# Search over share of Al replaced by Ga for a given maximum zone-centre vibration frequency of Al2InN3 (Cmc2_1)

The question addressed here is at which share of Al replaced by Ga the maximum zone-centre vibration frequency of Al2InN3 (Cmc2_1) comes to 709.88 cm⁻¹, allowing a deviation of 3.00 cm⁻¹. Calculations with PBEsol, run in the unnamed code, are used to answer it. Calculations in this data set can be run only at 0, 25, 50, 75 and 100 %, and no intermediate settings are available.

The first run, at 75 %, gives 678.48 cm⁻¹. The value is below the target. Since one run alone does not tell in which direction to go, a second one follows at 50 %, giving 690.83 cm⁻¹. A linear estimate from the last two runs places the target near 11 %, so the next run is made at the nearest available setting, 0 %. It yields 709.29 cm⁻¹. This meets the target of 709.88 cm⁻¹ within the tolerance, and the search stopped after three runs in total.